The energy above the undeformed crystal of BP (zinc blende) depends on the isotropic strain. We look for the isotropic strain that gives 21 meV/atom, within 3 meV/atom. For this we run r2SCAN calculations in the unnamed plane-wave code. Only a fixed set of settings is available. These are -3, -2.5, -2, -1.5, -1 and −0.5 %.

The first setting tried is −1.5 %. It yields 13 meV/atom.

So far the result is too low. Since the energy rises as the crystal is deformed further, we move to −3 %. The result is 54 meV/atom.

The results at −3 % and −1.5 % lie on either side of the target. A run at −2 %, between them, gives 23 meV/atom.

The value lies within the tolerance. We stop after three runs.